We want to find the biaxial strain in the (010) plane at which TiMo6 (Fmmm) has a mean nearest-neighbour distance of 2.65 Å, give or take 0.01 Å. To do so, we run calculations with SevenNet-l3i5 in SevenNet. The calculations can only be carried out at a fixed set of settings, namely -2.4, -1.6, -0.8 and 0 %.

A first calculation at 0 % yields 2.72 Å.

With the current result too high, physics offers a clear hint: stretching a crystal usually moves its atoms apart. Following that hint, the search moves to -0.8 %, which gives 2.70 Å.

If the result changed in a straight line, the target would lie at about -2.80 %. The run at -2.4 %, the nearest available setting, gives 2.65 Å.

The value now falls within the accepted range around the target, so the search is complete after three runs.

A summary of all these runs, in the order in which they were made, is given in the table.

| strain (%) | mean nearest-neighbour distance (Å) |
|---|---|
| 0 | 2.72 |
| -0.8 | 2.70 |
| -2.4 | 2.65 |